**Setting the strain normal to the plane of AlIn4P5 (R3m) by adjusting the biaxial strain in the (10-10) plane**

I want the biaxial strain in the (10-10) plane at which AlIn4P5 (R3m) has a strain normal to the plane of 0.9 %, to within 0.2 %. To find it, I run PBE calculations in VASP. Only the following settings can be computed: -2.4, -1.2, +1.2 and +2.4 %.

The first run, at -2.4 %, gives 1.8 %. +1.2 % is the next setting I try, because the value is too high and a crystal that is stretched in a plane usually gets thinner across it. It yields -0.8 %. From the last two points, a straight line gives roughly -1.2 %. The closest setting I can use is -1.2 %, and it gives 0.9 %. That is close enough to the target of 0.9 %, and I stop.